### How the strain along [0001] under uniaxial stress is chosen to give VMnC2 (P-6m2) a wanted density

At which strain along [0001] under uniaxial stress does the density of VMnC2 (P-6m2) come to 6.59 g/cm³, within 0.01 g/cm³? This is found out here by a series of calculations with PBEsol, carried out in VASP. For this question, the settings at which runs can be carried out are -3, -2, -1 and 0 %, and no others.

The first run is made at 0 %, and a value of 6.54 g/cm³ is obtained. A value that is too low has been obtained. As stretching a crystal usually lowers its density, the next run is made at −2 %. This run yields 6.60 g/cm³. The target is therefore met within the tolerance, and the search ends here after two runs.